Here we go through 10 films with (11-20) faces, calculating the ionisation energy of one at a time with HSE06@PBE in GPAW, until one reaches 2.73 eV within 0.06 eV. All calculations start from structures relaxed with r2SCAN. For each candidate the band gap is already known from earlier calculations:

```
candidate,crystal structure,film,band gap (eV)
Cs4CdAsP(11-20),R3m,15.5 Å,1.0
SiGe3(11-20),R3m,"6.0 Å, H-capped",2.1
SiC(11-20),wurtzite,"6.2 Å, H-capped",4.4
Cd2SeS(11-20),P3m1,6.3 Å,2.7
NaTaN2(11-20),R-3m,6.2 Å,2.7
AlGaInAs3(11-20),P3m1,6.2 Å,1.0
Al2GaAs2P(11-20),P3m1,7.9 Å,1.9
KLuS2(11-20),R-3m,6.0 Å,3.1
InAlSb2(11-20),R3m,11.2 Å,1.1
YTlS2(11-20),R-3m,4.0 Å,3.4
```

Earlier work on films with (11-20) faces shows that their ionisation energies mostly grow with their band gaps, so the band gap of a candidate is a fair guide to its ionisation energy. For Cd2SeS(11-20), the first candidate, the ionisation energy is 6.54 eV. Too high, so we pick a smaller band gap. For Cs4CdAsP(11-20), with 1.0 eV, we get 2.72 eV. The search ends here, since this crystal is the one sought.